# Which of the crystals of space group Cm has the volume per atom we are after?

We have 11 crystals of space group Cm and want one whose volume per atom is 13.03 Å³, give or take 0.80 Å³. The volume per atom is calculated with VASP at the PBE level, one crystal at a time.

The following table gives the mean atomic mass of each candidate. These values are already known.

```
candidate	mean atomic mass (u)
Al2Ga2SiO8	26.88
Hg6TeSe3S2	136.01
La4S5O	73.19
MgZnCd2Te4	103.11
InAlN2	42.45
B5AsP2N2	21.89
Sc2AlGaB2N6	24.36
Mg4ZnCd3Se3S5	56.07
AlGaInN3	42.26
Si3Sn5C2	70.18
Mg2Zn2Cd2S5O	48.37
```

We can use earlier results for crystals of space group Cm here: those with a higher mean atomic mass mostly have a larger volume per atom, so this guides the choice.

We start with Sc2AlGaB2N6, whose volume per atom comes out as 10.52 Å³.

We are below the target, so we go to Al2Ga2SiO8, whose mean atomic mass is higher at 26.88 u. This gives 10.35 Å³.

For Al2Ga2SiO8, the result moved away from the target, not towards it. The mean atomic mass clearly does not tell the whole story, so the search goes on. We are below the target, so we go to AlGaInN3, whose mean atomic mass is higher at 42.26 u. This gives 12.70 Å³.

This is within the tolerance, so this crystal is the one we were looking for.